Biaxial strain in the (10-10) plane as a control parameter for the in-plane stress of AlGaAg2O4 (P-6m2)

The question addressed here is the biaxial strain in the (10-10) plane needed for the in-plane stress of AlGaAg2O4 (P-6m2) to reach -2.590 GPa within 0.600 GPa. It is answered by PET-OMat-S calculations run in UPET 0.3.1. Calculations are available only at -1.6, -0.8, +0.8 and +1.6 %.

At +1.6 %, the starting point, the value is 5.077 GPa. It is known that more stretching needs more tensile stress. Given a result that is too high, the search continued with -0.8 %, which gave -2.950 GPa. The result is close enough to -2.590 GPa to lie within the tolerance, so the search stops here. By interpolation between the runs, the setting for exactly -2.590 GPa is about -0.692 %.